Which of 8 films with (10-10) faces has an ionisation energy of 6.4 eV, within 0.1 eV? Ionisation energy is calculated one candidate at a time with RPBE in SIESTA 5.4.2. Structures were relaxed beforehand with PBE.

Earlier calculations give the band gap of each candidate:

```
candidate             crystal structure    film  band gap (eV)
Ca2PbF6(10-10)                    P-3m1  10.4 Å          4.759
GaAs(10-10)                    wurtzite  10.6 Å          1.078
MgCdSe2(10-10)                   P6_3mc  11.2 Å          1.390
InN(10-10)                     wurtzite   9.3 Å          0.490
BP(10-10)                      wurtzite   8.3 Å          0.808
Mg3Cd3Te2SeS3(10-10)               P31m   6.5 Å          2.377
BN(10-10)                      wurtzite  13.3 Å          3.891
TlBiTe2(10-10)                     R-3m   6.6 Å          0.148
```

For films with (10-10) faces, earlier results link a larger band gap mostly to a higher ionisation energy, which guides the next choice.

1. TlBiTe2(10-10) first: 4.2 eV.
2. That is too low, so the next candidate has a larger band gap: Ca2PbF6(10-10), with 4.759 eV. It gives 6.4 eV.

That meets the target. The search ends with this crystal after two runs.